The aim was to identify which of 11 crystals of two elements had a Debye temperature of 416.99 K within 20.00 K. Candidates were calculated one after the other with PET-OMat-S in UPET 0.3.1. Prior calculations supplied the mean nearest-neighbour distance for the candidates, which is tabulated as follows.

```
candidate     structure  mean nearest-neighbour distance (Å)
Ag2B               Pnnm                               2.2181
Mn3Pd             P-6m2                               2.4911
AgSn3             P-6m2                               3.0981
PtRu4             P-3m1                               2.6546
Ge7C5                R3                               1.8638
GaPd2             P-62m                               2.6173
GaAs          NiAs type                               2.7044
Si9C                I-4                               2.1427
Cu2C       antifluorite                               2.1534
Co6Ir               R-3                               2.4912
MoP           NiAs type                               2.4634
```

The selection relied on a trend observed earlier for crystals of two elements: where the mean nearest-neighbour distance was larger, the Debye temperature was mostly lower.

The search started with MoP and obtained 571.99 K. Since the value exceeded the target, the next candidate was chosen with a larger mean nearest-neighbour distance. The calculation for GaAs (2.7044 Å) yielded 172.65 K. A linear estimate from the last two results indicated a mean nearest-neighbour distance of about 2.5569 Å. The nearest remaining candidate, GaPd2 (2.6173 Å), yielded 271.54 K. A straight line through the last two results placed the target at a mean nearest-neighbour distance of about 2.4892 Å. Of the remaining candidates, Mn3Pd came closest, with 2.4911 Å, and gave 412.80 K. This crystal was therefore identified as the one sought, and the search ended after four runs.